# Searching crystals of space group C2/m for a target mean nearest-neighbour distance

Task: among 9 crystals of space group C2/m, find one with a mean nearest-neighbour distance of 2.5878 Å, within 0.0300 Å. I compute one candidate at a time, using PBE in the unnamed code. I already have the mean atomic mass for each candidate. It is listed here:

| candidate | mean atomic mass (u) |
|---|---|
| CoNi2B3 | 34.79 |
| GaInAs2 | 83.60 |
| CaLi4LaGe4 | 49.73 |
| NaNiO2 | 28.42 |
| NaMnO2 | 27.48 |
| AgHgPd2 | 130.32 |
| Sc4AlN5 | 27.68 |
| Sc3GaIn2N6 | 43.19 |
| Al2Ga3Fe5 | 54.24 |

I rely on a trend seen in earlier results for crystals of space group C2/m: a higher mean atomic mass usually means a larger mean nearest-neighbour distance.

First candidate: Sc4AlN5. Result: 2.1873 Å. Too low a result was obtained, and the next candidate, Al2Ga3Fe5, was picked for its higher mean atomic mass of 54.24 u. Its result is 2.6062 Å. That is the crystal sought. I needed two runs to find it.